In this example, runs with SevenNet-l3i5 in SevenNet 0.13.0 are made at different settings of strain along [001] under uniaxial stress until the volume per atom of Cu9Ag3Sn4 (Pm) lies within 0.008 Å³ of 15.825 Å³. Only the settings 0, +1.5, +3 and +4.5 % can be computed.

The search starts at 0 %. The result there is 15.724 Å³.

The value so far is too low. Since stretching a crystal usually gives it more volume, the next setting is +1.5 %, which gives 15.774 Å³.

A linear estimate gives about +3.0 %. The next run uses the nearest available setting, +3 %, and yields 15.829 Å³.

The target is reached within the tolerance after three runs, and the search ends here.